The question is at which pressure the lattice parameter a of TiH2 (fluorite) reaches 4.3970 Å, to within 0.0020 Å. Calculations with CP2K at the rev-vdW-DF2 level are used to answer it. Calculations are, however, available only at 0, 1.5, 3 and 4.5 GPa, so the answer must be drawn from these settings alone.

A first calculation at 0 GPa produces 4.4122 Å.

Because pressure usually shortens the lattice parameters, a value that is too high indicates which side of the range to explore. The next run, at 1.5 GPa, yields 4.3972 Å. This agrees with the target of 4.3970 Å to within the tolerance, and the search ends after two runs.